At which pressure does the mean nearest-neighbour distance of LiInO (C2/m) reach 2.0057 Å, within 0.0040 Å? PBE calculations in the unnamed plane-wave code answer this. The entries for this crystal cover 0, 2, 4 and 8 GPa and no other settings.

The first run, at 0 GPa, gives 2.0323 Å. The current result is too high, and pressure usually brings the atoms closer together. The search therefore moves to 2 GPa. This gives 2.0062 Å. The result lies within the tolerance, and the search stops here.